Target: a volume per atom of 14.359 Å³ for MnGaPt (P6_3/mmc), within 0.020 Å³. The setting to vary is the biaxial strain in the (0001) plane. All runs use optB86b-vdW in VASP. Settings are fixed in advance. They are -2.4, -1.6, -0.8 and 0 %, and runs are possible at these only.

The opening run uses 0 %. It yields 14.499 Å³.

So far the result is too high. Since stretching a crystal usually gives it more volume, the search moves to −0.8 %. That run gives 14.364 Å³.

The target is met. The search ends here, after two runs.